Which biaxial strain in the (001) plane brings Ni2Pd4Ge3 (Amm2) to the wanted strain normal to the plane

To find the biaxial strain in the (001) plane at which the strain normal to the plane of Ni2Pd4Ge3 (Amm2) comes to 2.376 % (within 0.300 %), I did a series of PBEsol calculations with VASP. Runs are possible at -2, -1, +1 and +2 % and at no setting in between.

I started at -2 %, which gave 2.934 %.

With the current value too high, and given that a crystal that is stretched in a plane usually gets thinner across it, the sensible next step was -1 %. It produced 1.405 %.

Neither of the adjacent settings -2 % and -1 % gets within the tolerance, although 2.376 % lies between what they give. The best of them is -2 %, with 2.934 %. By linear interpolation the target would be reached at about -1.6 %, which is not one of the available settings.